### Memo: biaxial strain in the (0001) plane needed to reach a target volume per atom for TiTaSi2 (R-3m)

Target: a volume per atom of 16.13 Å³ for TiTaSi2 (R-3m), within 0.01 Å³. The setting varied is biaxial strain in the (0001) plane, and the volume per atom is calculated with PBEsol using GPAW 26.7.0. Only the following settings can be checked: -3, -2, -1 and 0 %.

First, at −3 %: 16.01 Å³. The value so far is too low. Since stretching a crystal usually gives it more volume, the next run moves to −2 %, which gives 16.13 Å³. The result meets the target (16.13 Å³) within tolerance. Search complete.